## Matching a wanted electron affinity across films that contain chlorine

Which of 12 films that contain chlorine has an electron affinity of 3.35 eV, within 0.10 eV? We calculate the electron affinity for one candidate at a time, with PBE in CP2K. The crystal structures come from an earlier relaxation with PBEsol.

The table below shows the band gap for each candidate, taken from earlier calculations.

```json
[
  {"candidate": "Li4BrCl3(010)", "crystal structure": "C2/m", "film": "7.3 Å", "band gap (eV)": 4.871},
  {"candidate": "Rb2CdCl4(100)", "crystal structure": "I4/mmm", "film": "13.0 Å", "band gap (eV)": 3.211},
  {"candidate": "RbK5Cl6(010)", "crystal structure": "C2/m", "film": "20.0 Å", "band gap (eV)": 4.401},
  {"candidate": "Na4TlBrCl4(11-20)", "crystal structure": "R-3m", "film": "4.1 Å", "band gap (eV)": 4.182},
  {"candidate": "Li2BrCl(11-20)", "crystal structure": "P3m1", "film": "16.0 Å", "band gap (eV)": 5.213},
  {"candidate": "CsRbCl2(10-10)", "crystal structure": "P-3m1", "film": "12.0 Å", "band gap (eV)": 4.527},
  {"candidate": "BaHCl(100)", "crystal structure": "P4/nmm", "film": "4.3 Å", "band gap (eV)": 3.865},
  {"candidate": "CuCl(10-10)", "crystal structure": "wurtzite", "film": "12.9 Å", "band gap (eV)": 1.081},
  {"candidate": "ZnCl2(100)", "crystal structure": "Pna2_1", "film": "12.8 Å", "band gap (eV)": 3.212},
  {"candidate": "RbCl(001)", "crystal structure": "rock salt", "film": "9.8 Å", "band gap (eV)": 4.807},
  {"candidate": "Si3GeCl(010)", "crystal structure": "–", "film": "13 Å, H-capped, Cl at the surface", "band gap (eV)": 0.665},
  {"candidate": "BaCSNCl(010)", "crystal structure": "P2_1/m", "film": "9.1 Å", "band gap (eV)": 3.994}
]
```

Earlier data on films that contain chlorine show a trend. Those with a larger band gap mostly have a smaller electron affinity. We let this trend guide the search. The first candidate is BaHCl(100). Its electron affinity comes out as 1.53 eV. The value falls short. We choose Si3GeCl(010), whose band gap of 0.665 eV is smaller. The calculation yields 5.10 eV. Too high. Rb2CdCl4(100) has a larger band gap, 3.211 eV. Its result is 3.05 eV. Below the target. Next comes CuCl(10-10), with a smaller band gap of 1.081 eV. It gives 4.16 eV. We stop the search after four runs. The results and the rule behind the search say that the wanted crystal should have a band gap between 1.081 eV and 3.211 eV. None of the untried candidates lies there. Among the crystals tried, Rb2CdCl4(100) comes closest, at 3.05 eV.